Which of 16 crystals that contain silicon has a band gap of 4.2 eV, within 0.2 eV? We answer this by calculating candidates one by one with HSE06@PBE in GPAW 26.7.0. The geometries used here come from an earlier relaxation with PBE.

Below we list the mean atomic mass of all candidates, which is already known.

```
candidate   structure  mean atomic mass (u)
Si3GeO8          Cmmm                    24
Lu2Si3N4O3    P-42_1m                    45
ZrHfSi2O8        C222                    38
GeSiC2            R3m                    31
Si3Ge2O10          C2                    26
SiO2         P4_32_12                    20
Si3SnO8          P3m1                    28
SiGe3N4O2          P1                    33
Si5Sn          Cmc2_1                    43
HfSi2SnO8        Immm                    40
ZrSiO4           Pmmm                    31
HfSi2GeO8        P2/m                    36
Li2CdSiS4         I-4                    35
Zr2HfSiO8       P-4m2                    43
SnSiO4           P6_3                    35
Zn3SiO5           R3m                    34
```

Earlier results help here. Among crystals that contain silicon, those whose mean atomic mass is higher mostly have a band gap that is smaller, and this guides the choice. Starting with ZrHfSi2O8, we obtain 5.5 eV. This is too high, so we turn to a crystal with a higher mean atomic mass: Zr2HfSiO8, with 43 u. It gives 3.2 eV. Joining the two most recent results by a straight line, the target should lie at a mean atomic mass of roughly 41 u. We therefore try HfSi2SnO8 (40 u) and obtain 4.1 eV. The result agrees with 4.2 eV within the tolerance, so this is the crystal that was sought.